For ZrHf2Se2S4 (P3m1), the biaxial strain in the (0001) plane is sought at which the effective electron mass equals 0.51 mₑ within 0.01 mₑ. The search uses PBE+D3(BJ) as implemented in VASP 6.6.1. Calculations can be run only at the following settings: -0.5, 0, +0.5 and +1 %.

The first run, at +0.5 %, gives 0.54 mₑ. Too high so far. A second run, needed to establish the direction, is made at -0.5 % and returns 0.48 mₑ. Fitting a straight line to the last two results puts the target at roughly 0.00 %. The closest setting that can be used is 0 %, and it gives 0.51 mₑ. The result is within tolerance, which concludes the search.